We want to know at which pressure the volume per atom of KIn9Co2 (P6/mmm) comes to 23.04 Å³, allowing 0.04 Å³ either way. r2SCAN calculations in the unnamed plane-wave code will tell us. Keep in mind that runs exist for 0, 0.5, 1 and 2 GPa only.

The first run, at 0 GPa, gives 23.41 Å³. So far the value is too high. Since pressure lowers the volume per atom, the next run uses 0.5 GPa, which gives 23.23 Å³. Drawing a straight line through the last two results, we expect the target at about 1.03 GPa. We run at the closest available setting, 1 GPa, and get 23.03 Å³. We are within the tolerance now, so the search stops here after three runs.